Screening films with (110) faces that contain antimony for a target surface energy

The task is to find, among 15 films with (110) faces that contain antimony, one whose surface energy is 1.168 J/m², within 0.050 J/m². I calculate candidates one by one with PBEsol in VASP 6.6.1.

From earlier calculations, the candidates have the following values of mean nearest-neighbour distance.

```
candidate,crystal structure,film,mean nearest-neighbour distance (Å)
SbO2(110),C2/c,7.9 Å,1.970
YSb(110),rock salt,10.8 Å,3.015
K3Sb(110),Fm-3m,5.9 Å,3.506
MnPtSb(110),half-Heusler,10.9 Å,2.606
Ba2AgSb(110),Heusler,5.8 Å,3.368
ScNiSb(110),half-Heusler,6.4 Å,2.534
LaSb(110),rock salt,9.1 Å,3.134
YPtSb(110),half-Heusler,6.9 Å,2.749
NbSb2(110),C2/m,6.7 Å,2.813
ScNi2Sb(110),Heusler,4.4 Å,2.527
TaFeSb(110),half-Heusler,10.4 Å,2.474
AlSb(110),Cmcm,4.2 Å,2.689
BSb(110),zinc blende,5.5 Å,2.240
InAlSb2(110),I-42d,6.7 Å,2.701
GaSb(110),zinc blende,17.3 Å,2.640
```

Among films with (110) faces that contain antimony, a larger mean nearest-neighbour distance mostly goes with a lower surface energy, according to earlier results. That guides which candidate I try.

The first candidate is YPtSb(110), with a surface energy of 1.317 J/m². Since the result lies above the target, I pick NbSb2(110), whose mean nearest-neighbour distance is larger at 2.813 Å. It gives 1.260 J/m². That is too high, so I take a crystal with a larger mean nearest-neighbour distance next: YSb(110), whose mean nearest-neighbour distance is 3.015 Å. It gives 1.189 J/m². It falls within the tolerance, so this crystal is the one, found after three runs.